The question is which pressure brings the volume per atom of AgAuPd6Sn4 (P-3m1) to 17.10 Å³, within 0.03 Å³. Each run uses r2SCAN in VASP. Available settings for runs: 0, 1.5, 3 and 6 GPa, and none in between.

The first run, at 0 GPa, gives 17.28 Å³. Because pressure lowers the volume per atom, a value that is too high points to 1.5 GPa. That setting gives 17.09 Å³. That is close enough to 17.10 Å³, within tolerance, so no further run is made.